Which of 13 films that contain aluminium has an ionisation energy of 8.946 eV, within 0.060 eV? We calculate the ionisation energy for one candidate at a time. Each run uses HSE06 in VASP 6.6.1. Before these calculations, all structures were relaxed with r2SCAN.

The band gap of each candidate was calculated earlier. The next table gives these values.

| candidate | crystal structure | film | band gap (eV) |
|---|---|---|---|
| Al4GaAsP4(11-20) | R3m | 5.8 Å | 1.101 |
| AlGeP(11-20) | P3m1 | 7.8 Å | 1.070 |
| AlInP2(100) | Pmn2_1 | 4.0 Å | 2.862 |
| Sc2AlIn3N6(010) | C2/m | 14.4 Å | 1.238 |
| AlN(110) | rock salt | 10.0 Å | 2.333 |
| Al3GaIn2As3P3(010) | Cm | 18.2 Å | 1.803 |
| Al2SbAs(11-20) | P3m1 | 10.4 Å | 1.711 |
| Al3GaO6(11-20) | R-3 | 9.8 Å | 5.217 |
| AlIn2SbP2(010) | Imm2 | 4.3 Å | 1.644 |
| AlGa3PN3(010) | Cm | 8.3 Å | 2.296 |
| Al3InN4(010) | Cm | 8.0 Å | 2.709 |
| Al5As3P2(11-20) | R3m | 4.0 Å | 2.846 |
| Al3SbAs2(11-20) | P3m1 | 6.2 Å | 0.796 |

Earlier data on films that contain aluminium help here. In these, the ionisation energy is mostly higher where the band gap is larger. This tells us which candidate to try.

The first candidate is Sc2AlIn3N6(010). Its ionisation energy comes out as 4.325 eV. The last result is too low. We therefore try Al3GaO6(11-20), whose band gap of 5.217 eV is larger. This gives 8.959 eV. The value agrees with 8.946 eV within the tolerance. So this crystal is the one we wanted.